# Adjusting the biaxial strain in the (001) plane to reach a target minimum direct gap in Ga2TeSe (Ima2)

A value of the biaxial strain in the (001) plane is looked for at which the minimum direct gap of Ga2TeSe (Ima2) lies within 0.010 eV of 0.826 eV. The calculations are done in VASP with evGW0@r2SCAN. A different method, HSE06, had been used to relax the crystal structures before these calculations were made. Calculations can be run only at the following settings: -1.5, 0, +1.5 and +3 %.

At 0 %, the first run gives 0.633 eV. So far the value is too low. One run is not enough to show which way to go, so the calculation is repeated at +3 %, giving 0.833 eV.

The result is close enough to the target, 0.826 eV, and no further runs are needed. In total, two runs were made. If the runs are interpolated, exactly 0.826 eV would be reached at about +2.90 %.